Finding the pressure that gives ZrTiSiGe (Pm) a target mean nearest-neighbour distance

Which pressure brings the mean nearest-neighbour distance of ZrTiSiGe (Pm) to 2.586 Å, within 0.003 Å? The answer is sought with PET-OMAD-S in UPET 0.3.1. Calculations are available only at the following settings: 0, 4, 8 and 12 GPa.

Starting at 8 GPa, the run gives 2.602 Å. The value so far is too high. Since pressure usually brings the atoms closer together, the next run moves to 12 GPa, which gives 2.586 Å. That falls within the tolerance, which ends the search. It took two runs in total.